This section determines the biaxial strain in the (0001) plane for which the band gap of AlGa2InSe4 (P3m1) is 0.422 eV within 0.030 eV. All runs use PBE+D4 in CP2K 2026.2. Structural relaxation had been carried out beforehand with PBE+D3(BJ). Runs are available at -2, -1, 0, +1 and +2 % and at no intermediate or further settings.

The run at 0 % is the first and gives 0.843 eV. The result is too high. A second run at +2 % is needed to see the direction of the change and gives 0.427 eV. This is sufficiently close to the target of 0.422 eV, so the search ends after two runs.